Solution: choosing among crystals that contain cadmium by maximum zone-centre phonon frequency without LO shift

Out of 11 crystals that contain cadmium, we want the one with a maximum zone-centre phonon frequency without LO shift of 458.7 cm⁻¹, within 10.0 cm⁻¹. Calculations use PBEsol in VASP 6.6.1 and treat one candidate at a time. The table below lists the volume per atom for each candidate, taken from earlier calculations.

| candidate | structure | volume per atom (Å³) |
|---|---|---|
| Cd2Pb2TeS3 | R3m | 31.8 |
| BeCdTeSe | Pmm2 | 24.8 |
| CdSiTeC | R3m | 21.7 |
| CdPbTe2 | Pmn2_1 | 31.0 |
| CdP2 | Pna2_1 | 22.9 |
| Cd4TeSe2S | P3m1 | 28.8 |
| Li2CdSi | Heusler | 15.3 |
| Zn2CdSeS2 | Imm2 | 22.0 |
| Zn2CdSe2S | I-4m2 | 23.1 |
| Cd3TeSe2 | I4/mmm | 24.0 |
| ZnCd3Se4 | P-43m | 26.7 |

Earlier results for crystals that contain cadmium show that those with a larger volume per atom mostly have a lower maximum zone-centre phonon frequency without LO shift. We use this to decide which candidate to try next. The first calculation, for Cd2Pb2TeS3, gives 276.4 cm⁻¹. As the value falls short of the target, the next candidate is chosen with a smaller volume per atom. This is ZnCd3Se4 (26.7 Å³), which yields 197.7 cm⁻¹. The value for ZnCd3Se4 departs from the target, contrary to the guide. The volume per atom is evidently not the only thing that matters, so we keep searching. With the value too low, the next choice is CdSiTeC, which has a smaller volume per atom of 21.7 Å³ and gives 864.6 cm⁻¹. A linear estimate from the last two points suggests a volume per atom near 24.7 Å³. The closest remaining candidate is BeCdTeSe, at 24.8 Å³, which gives 464.0 cm⁻¹. That makes it the crystal we set out to find.